Which of 11 crystals that contain yttrium has an effective electron mass of 1.186 mₑ, within 0.030 mₑ? To answer this, we calculate the effective electron mass of one candidate after another with PBEsol in VASP. Earlier calculations provide the band gap for every candidate. These values are collected below.

```
candidate  structure  band gap (eV)
YSc2In3N6       Imm2            0.5
YSc5InN7          Cm            0.4
YInSeO           R3m            1.1
Lu2YScO6          R3            4.1
Y2AlGa3N6       P3m1            1.0
LaY2Sc3O9         Cm            3.3
Y2Se3          P-3m1            1.0
YGa7P8          P3m1            0.8
YScBi2O6          R3            2.4
YAl4N5          I4/m            2.3
YGe3H3O6         R3m            2.0
```

Since earlier results for crystals that contain yttrium show that a larger band gap mostly accompanies a larger effective electron mass, we let the band gap guide the choice.

The first candidate is YGa7P8. Its effective electron mass comes out as 0.624 mₑ. Too low a value calls for a larger band gap. The next candidate is YScBi2O6, at 2.4 eV, and it yields 1.206 mₑ. The value is within the tolerance of the target, and this crystal is the one sought.